This section asks what strain along [010] under uniaxial stress brings the maximum zone-centre phonon frequency without LO shift of TiSi (Pnma) to 410 cm⁻¹. A tolerance of 1 cm⁻¹ applies, and the calculations use MACE-MPA-0 in MACE. Calculations are available only at -1.5, 0, +1.5 and +3 %.

The initial run is made at 0 % and gives 402 cm⁻¹.

The result lies below the target. A single run gives no direction, so the next run is at −1.5 %. This yields 409 cm⁻¹.

The target of 410 cm⁻¹ is thus met within the tolerance. The search ends after two runs.